### Setting the lattice parameter a of BaTiO3 (P4mm) by means of pressure

The task is to find the pressure at which the lattice parameter a of BaTiO3 (P4mm) reaches 3.9434 Å, within 0.0020 Å. Calculations with PBEsol in Quantum ESPRESSO answer this. Calculations are available only at 0, 2, 4 and 8 GPa.

Run 1 is at 0 GPa and gives 3.9625 Å. A result that is too high calls for a change of setting. The change is chosen because pressure usually shortens the lattice parameters. 2 GPa is taken next. It yields 3.9529 Å. A straight line through the last two runs reaches the target at about 4.0 GPa. The nearest available setting is 4 GPa. It gives 3.9429 Å. The target of 3.9434 Å is reached within the tolerance. The search ends after three runs.